# Finding the pressure that sets the density of WSeS (P-6m2)

The target is a density of 9.538 g/cm³ for WSeS (P-6m2), within 0.030 g/cm³. The setting to vary is the pressure. Each run uses GFN1-xTB in tblite. The available settings are 0, 1.5, 3 and 4.5 GPa, and no others.

The first run is at 0 GPa. It gives 9.115 g/cm³. The result is too low. Recall that pressure raises the density. We therefore try 1.5 GPa and get 9.345 g/cm³.

A linear estimate from the last two runs gives about 2.8 GPa. The closest setting we can use is 3 GPa. The result is 9.540 g/cm³. That is close enough. The search took three runs.